# Progress on finding the pressure that gives CaMg2Sb2 (P-3m1) the wanted density

We have been determining, by calculation with LDA in GPAW 26.7.0, which pressure gives CaMg2Sb2 (P-3m1) a density of 4.53 g/cm³ to within 0.03 g/cm³. The set of settings we were able to run comprises 0, 2, 4, 6 and 8 GPa and nothing else.

At 0 GPa, the first calculation returned 4.12 g/cm³. The value obtained so far was too low, and since pressure raises the density, the search moved to 4 GPa, which gave 4.44 g/cm³. A straight line through the last two runs reaches the target at about 5.1 GPa. The nearest available setting is 6 GPa, and the run there gave 4.58 g/cm³. The settings 4 GPa and 6 GPa are neighbours, and the target of 4.53 g/cm³ lies between their results, yet both miss it by more than the tolerance allows. The closest result came from 6 GPa, at 4.58 g/cm³, and a linear interpolation suggests the target would be reached at about 5.3 GPa.